Search log for Al3Ru4Mo (I4/mmm): which thickness of a film with (100) faces gives a work function of 4.795 eV, with a tolerance of 0.006 eV? Each point is a HISS calculation in the unnamed plane-wave code. Before these calculations, all crystal structures had been relaxed with r2SCAN. Runs can be done at 4.2, 6.4, 8.5 and 10.6 Å only.

First run at 8.5 Å: 4.814 eV. The value lies above the target. Since one run cannot tell which direction helps, a second is made at 10.6 Å, with 4.837 eV. Since the value moved the wrong way, 6.4 Å, on the other side, is tried next and gives 4.799 eV. That is within tolerance, so the search stops here.